At what biaxial strain in the (001) plane does the minimum direct gap of GeSnSeS (Pm) reach 1.04 eV within 0.01 eV? Runs with r2SCAN+rVV10 in VASP settle this. Calculations are available only at -1.5, 0, +1.5 and +3 %, so the answer must be chosen from these settings.

A first calculation at 0 % yields 1.11 eV.

This is too high, and one run does not show which way to go, so a second run follows at -1.5 %. It gives 1.04 eV. This meets the target of 1.04 eV within the tolerance, and no further runs are needed.